The goal is an electronic permittivity of 4.7, with a tolerance of 0.1. We go through 15 crystals of three elements one at a time and calculate the electronic permittivity with PBEsol in the unnamed code. Earlier calculations provide the following values of the minimum direct gap for the candidates.

<table>
<tr><th>candidate</th><th>minimum direct gap (eV)</th></tr>
<tr><td>ThGeO4 (I4_1/a)</td><td>4.084</td></tr>
<tr><td>Ge2N2O (Cmc2_1)</td><td>2.905</td></tr>
<tr><td>Ba3Ta2O8 (R-3m)</td><td>4.576</td></tr>
<tr><td>HfSnO4 (F-43m)</td><td>3.818</td></tr>
<tr><td>LuVO4 (I4_1/amd)</td><td>2.915</td></tr>
<tr><td>CaMg3Se4 (Cm)</td><td>2.396</td></tr>
<tr><td>CaCO3 (R-3c)</td><td>5.152</td></tr>
<tr><td>Si5SnN8 (Pm)</td><td>3.096</td></tr>
<tr><td>Y2Ti2O7 (Fd-3m)</td><td>2.865</td></tr>
<tr><td>Zr2SN2 (P6_3/mmc)</td><td>1.575</td></tr>
<tr><td>Al4InN5 (R-3m)</td><td>3.232</td></tr>
<tr><td>LiH2N (I-4)</td><td>3.464</td></tr>
<tr><td>LaCuO2 (P6_3/mmc)</td><td>2.401</td></tr>
<tr><td>Li2PtH6 (Fm-3m)</td><td>4.296</td></tr>
<tr><td>MgZnO2 (Pmc2_1)</td><td>2.029</td></tr>
</table>

Among crystals of three elements, a larger minimum direct gap mostly goes with a lower electronic permittivity, according to earlier results. The search uses this to choose among the candidates.

1. First, we calculate Y2Ti2O7 and obtain 6.0.
2. Since the value is too high, the next choice is LiH2N, with a larger minimum direct gap of 3.464 eV. The calculation returns 2.8.
3. From a straight line through the two latest points, the target lies at a minimum direct gap of about 3.108 eV. Among the rest, Si5SnN8 with 3.096 eV is closest. It returns 4.7.

This crystal is the one the search looks for, so the search ends here.